Goal: find, among 8 crystals that contain chromium, a crystal with a degree of spin polarisation near the Fermi level of 84 %, within 2 %. We run LDA (VWN) in FLEUR on one candidate at a time. The geometries come from an earlier relaxation with rev-vdW-DF2.

The table below gives the mean atomic mass for all candidates, known in advance.

\begin{tabular}{lrr}
\hline
candidate & structure & mean atomic mass (u) \\
\hline
VCrTe4 & P2/m & 102 \\
CrS2 & CdI2 type & 39 \\
CrTe2 & P-3m1 & 102 \\
CrPtS4 & P2/m & 63 \\
TaCrTe4 & P-6m2 & 124 \\
TaCrTe4 & P2/m & 124 \\
CrWSb2Cl2 & P-6m2 & 92 \\
Cr2TeSe & P4mm & 78 \\
\hline
\end{tabular}

In crystals that contain chromium, the trend from earlier results is that the degree of spin polarisation near the Fermi level is mostly lower where the mean atomic mass is higher. We'll let that guide the choice. First up is Cr2TeSe: 28 %. Since the result is below the target, we pick CrS2 with its lower mean atomic mass of 39 u. That gives 84 %. This one meets the target of 84 % within the tolerance, which makes it the crystal we were after.